The ionisation energy of films that contain magnesium: a search for a given value

Calculations with r2SCAN in VASP were made, one candidate at a time, to find which of 12 films that contain magnesium reached an ionisation energy of 6.544 eV, within 0.060 eV.

The table below lists the band gap of the candidates, as obtained in earlier calculations.

```
candidate          crystal structure    film  band gap (eV)
MgCdHg3S5(100)                  Imm2   6.2 Å            1.2
MgZn2Te3(100)                   Imm2   4.4 Å            3.1
MgZn2Se3(010)                   Imm2   6.1 Å            2.7
MgZn4O5(100)                    C2/m   4.3 Å            0.2
MgSc2GeO6(010)                P2_1/c   5.3 Å            3.9
MgHg2S3(11-20)                  P3m1   4.1 Å            2.2
MgTiO3(001)                     C2/m  19.1 Å            3.3
MgHgTeSe(11-20)                  R3m   8.9 Å            1.8
Mg3Zn2CdO6(10-10)               P31m  10.0 Å            2.2
MgPbS2(010)                     Pmmn   8.5 Å            1.6
Mg2Hg2SeS3(11-20)                R3m   6.3 Å            2.1
MgCd2C3N6(010)                  C2/m  15.5 Å            2.6
```

In selecting candidates, I relied on the trend found earlier for films that contain magnesium: those with a larger band gap mostly showed a higher ionisation energy.

The search began with MgHg2S3(11-20), which gave 6.139 eV. As the result lay below the target, MgZn2Se3(010) was taken next for its larger band gap of 2.7 eV, and it gave 6.391 eV. The last two results, joined by a straight line, pointed to a band gap of about 3.0 eV. The nearest remaining candidate, MgZn2Te3(100) with 3.1 eV, gave 5.811 eV. For MgZn2Te3(100) the result went the wrong way, which showed that the band gap alone did not determine the outcome. The search was nevertheless continued. To bring the value up, the search moved to a larger band gap: MgSc2GeO6(010), with 3.9 eV, gave 6.584 eV. This crystal therefore matched the target of 6.544 eV, and the search was complete after four runs.